The search covers 11 crystals that contain nitrogen, looking for a density of 7.6 g/cm³ give or take 0.3 g/cm³. Each candidate is calculated in turn, with SevenNet-0 in SevenNet 0.13.0. Below are the candidates and their already known mean atomic mass.

| candidate | mean atomic mass (u) |
|---|---|
| Ta2NbN3 (P-62m) | 83 |
| InAg2IN2 (I-4m2) | 81 |
| YSc6GaN8 (P-1) | 34 |
| Al2B3N5 (R3m) | 16 |
| Ti4TaN5 (Immm) | 44 |
| In2PN (R3m) | 69 |
| BN (wurtzite) | 12 |
| CrW2Mo5N8 (Pm) | 63 |
| YScAl2N4 (P2/m) | 30 |
| GaInAsN (Pmm2) | 68 |
| Ti2N (I4_1/amd) | 37 |

In earlier results for crystals that contain nitrogen, the density was mostly higher where the mean atomic mass was higher. This rule, limited to crystals that contain nitrogen, informs the selection.

First candidate: Al2B3N5. It gives 3.3 g/cm³. Too low. The next candidate should have a higher mean atomic mass, so CrW2Mo5N8 (63 u) is tried. It gives 10.4 g/cm³. Linear estimate from the last two results: a mean atomic mass of about 44 u. The closest remaining candidate is Ti4TaN5, at 44 u. It gives 7.4 g/cm³. The crystal matches the target of 7.6 g/cm³, so no further crystals need checking.